Calculations with PW91 in Elk are used to find the pressure at which CdTe (zinc blende) has a band gap of 0.828 eV. A deviation of up to 0.010 eV is accepted. The structures come from an earlier relaxation with PBEsol. Only 0, 1, 2 and 4 GPa are possible as settings for the runs.

At 0 GPa, the first value is 0.704 eV. The first result, from a setting at the edge of the range, falls short of the target. What is left lies on one side of that setting. The run with 2 GPa follows, and its result is 0.835 eV. This is within the tolerance. The search is complete.